Our aim was to locate the biaxial strain in the (0001) plane at which SiC (P6_3mc) has a strain normal to the plane of -0.221 %, allowing a deviation of 0.050 %, and we did this through a series of PET-OMAD-S+D3(BJ) calculations in UPET 0.3.1. Only the settings -2.4, -1.2, +1.2 and +2.4 % were available for runs, and no values between them have been computed.

At -1.2 %, the first calculation returned 0.280 %.

The value obtained so far was too high, and since a crystal that is stretched in a plane usually gets thinner across it, the search moved to +2.4 %, which gave -0.466 %.

Drawing a straight line through the two most recent results puts the target near +1.2 %. We therefore chose +1.2 %, which is as close as the settings allow, and found -0.232 %.

Since this is within the tolerance, the search was complete.